Finding the strain along [100] under uniaxial stress that gives Na3HF2 (C2/m) the wanted transverse strain

Question: at which strain along [100] under uniaxial stress does Na3HF2 (C2/m) reach a transverse strain of 0.151 %, to within 0.030 %? The answer comes from PET-OMAD-S calculations run in UPET 0.3.1. We only have calculations at -1.6, -0.8, +0.8 and +1.6 %, so those are the settings to choose from.

We start at −1.6 %, which gives 0.287 %. So far the result is too high. We know that a crystal that is stretched in one direction usually shrinks across it, so the search moves to −0.8 %. That run gives 0.141 %. That is within the tolerance, so the search stops here. An interpolation between the runs puts the exact value of 0.151 % at about −0.855 %.